We look for a formation energy of -0.7441 eV/atom, within 0.0600 eV/atom, among 15 crystals that contain molybdenum. Each candidate is calculated in turn with PBEsol in GPAW.

For every candidate the mean atomic mass is known in advance. It is given in the table below.

```
candidate           mean atomic mass (u)
AlRu2Mo (Heusler)                   81.3
Ti3Mo3Si2C4 (P3m1)                  44.6
WMoO6 (P2_1/m)                      47.0
Ti2NbAl12Mo (Pmmm)                  38.0
W2MoSi4Ge2 (Fmm2)                   80.1
MoSnSe4 (I-4)                       88.4
HfMoC2 (P-3m1)                      74.6
FeMo (Cmmm)                         75.9
ZrMo7Si8 (Pmmm)                     61.7
HfW2MoSi5 (Cm)                      86.9
VCrMo2N4 (P-6m2)                    43.9
MoGeO5 (Pmn2_1)                     35.5
Al2FeCo4Mo (R-3m)                   55.2
TaCrMo2N4 (P-6m2)                   60.1
ZrNb2MoN4 (P-3m1)                   53.6
```

In previous results for crystals that contain molybdenum, the formation energy is mostly higher when the mean atomic mass is higher. That trend guides which candidate to try.

We start with WMoO6. Its formation energy comes out as -2.0692 eV/atom.

Below the target. Next is MoSnSe4, with a mean atomic mass of 88.4 u, which is higher. The calculation gives -0.1569 eV/atom.

The linear estimate from the last two results is a mean atomic mass of about 75.7 u. The closest remaining candidate is FeMo (75.9 u). It gives 0.0911 eV/atom.

Against expectation, the result for FeMo is further off. So more than the mean atomic mass matters, and we keep searching. Since the value lies above the target, we take ZrNb2MoN4, whose mean atomic mass is lower at 53.6 u. Its result is -1.1073 eV/atom.

Through the last two results a straight line suggests a mean atomic mass near 60.4 u. TaCrMo2N4, at 60.1 u, is the nearest of the remaining candidates and gives -0.7543 eV/atom.

The result is within the tolerance. This is the crystal we were searching for.